Suppose we need a formation energy of −2.64 eV/atom, within 0.03 eV/atom, and have 15 crystals that contain tantalum to choose from. Using PBE+D3(BJ) in GPAW, we calculate the formation energy of one candidate after another.

For guidance we use the mean atomic mass, which is known for all candidates:

| candidate | mean atomic mass (u) |
|---|---|
| TaSnSe2S2 (P-6m2) | 87.0 |
| TaWS4 (Cm) | 82.2 |
| TaSe2 (C2/m) | 113.0 |
| TaSbF8 (C2/m) | 45.5 |
| Ti2Ta2Se3S5 (Pm) | 71.2 |
| ScTaTe2Se2 (P-6m2) | 106.5 |
| TaWSe4 (P-3m1) | 113.4 |
| Ta2NiSe5 (Cmcm) | 101.9 |
| Ta2W2Se3S5 (P3m1) | 93.9 |
| TaNbW2Se4S4 (P-6m2) | 90.5 |
| TaWSe2S2 (C2/m) | 97.8 |
| Ta2Pt2Se7S (Pm) | 111.4 |
| TaSe2 (P6_3/mmc) | 113.0 |
| ZrHfTaNbS8 (P2/m) | 66.7 |
| HfTaSe4 (P2/m) | 112.6 |

For crystals that contain tantalum, earlier results suggest that the formation energy is mostly higher when the mean atomic mass is higher. We let this guide the search.

We start with TaSnSe2S2. Its formation energy comes out as −0.54 eV/atom. Since the value is too high, the next candidate has a lower mean atomic mass: TaSbF8 with 45.5 u, giving −2.62 eV/atom. This is the crystal we were looking for.